I looked for a crystal among 8 crystals of space group Imm2 with an effective electron mass of 1.18 mₑ, within 0.01 mₑ, calculating the effective electron mass for one candidate at a time with PBE in Quantum ESPRESSO 7.5. The table below gives the band gap of every candidate, taken from earlier calculations.

| candidate | band gap (eV) |
|---|---|
| MgCd2Te2S | 0.855 |
| Cu3I2Br | 0.838 |
| ZnCd4Se5 | 0.524 |
| ScGaInN3 | 1.038 |
| ZnCd4Te5 | 0.611 |
| YNbO4 | 3.858 |
| Ga2InAsP2 | 0.464 |
| LuYGaN3 | 1.182 |

I picked the next candidate using a trend seen in earlier results for crystals of space group Imm2, where those with a larger band gap mostly also have a larger effective electron mass. The effective electron mass of ScGaInN3, the first candidate, is 0.14 mₑ. Because this is too low, I picked YNbO4 next, with a larger band gap (3.858 eV). The calculation yields 1.18 mₑ. With this result, the crystal meets the target value 1.18 mₑ, and no further candidates were needed.